**Setting the mean nearest-neighbour distance of Ba2CuSe3 (P-6) through the choice of pressure**

At which pressure does the mean nearest-neighbour distance of Ba2CuSe3 (P-6) come to 2.54 Å, within 0.01 Å? This is determined with PBEsol in the unnamed code. Runs exist for 0, 1.5, 3 and 4.5 GPa and for no other setting.

The calculation at 4.5 GPa comes first and gives 2.50 Å. 1.5 GPa is chosen next because the value is too low and pressure usually brings the atoms closer together. It gives 2.55 Å. The target of 2.54 Å is thus met within tolerance, after two runs. An interpolation between the runs puts exactly 2.54 Å at about 2.10 GPa.